Search among 14 crystals of two elements for one with a volume per atom of 12.96 Å³, with a tolerance of 0.80 Å³. The volume per atom of each candidate is calculated in turn, with PBE in VASP. Below, each candidate with its mean atomic mass, which is known beforehand.

```
candidate           mean atomic mass (u)
BP2 (P-4m2)                        24.25
Cs3Si (Cu3Au type)                106.70
MgSe (rock salt)                   51.64
Be3C (Fm-3m)                        9.76
Ge2As (CdI2 type)                  73.39
GaS3 (Fm-3m)                       41.48
ZrH5 (Fmmm)                        16.04
Ta4H (P-3m1)                      144.96
CdSe4 (I4/mmm)                     85.66
Mo2Ge (P6/mmm)                     88.18
TaN2 (I4/mcm)                      69.65
NaS3 (Cu3Au type)                  29.79
Al6O (P3m1)                        25.41
GaAs2 (P4/mmm)                     73.19
```

Among crystals of two elements, a higher mean atomic mass has mostly gone with a larger volume per atom in earlier results, so the choice is made with that in mind.

Starting with CdSe4, the result is 27.89 Å³.

Too high. Next is NaS3, which has a lower mean atomic mass (29.79 u), giving 17.66 Å³.

The result lies above the target, so the search moves to a lower mean atomic mass. ZrH5, at 16.04 u, gives 6.59 Å³.

The two most recent results, joined by a straight line, point to a mean atomic mass of roughly 23.95 u. BP2, with 24.25 u, is the nearest remaining candidate, and its calculation gave 14.11 Å³.

Ending the search at this point. The runs made so far, read together with the search rule, place the mean atomic mass of the wanted crystal between 16.04 u and 24.25 u. No candidate left untried has a mean atomic mass in that interval. The nearest we came was BP2's value of 14.11 Å³.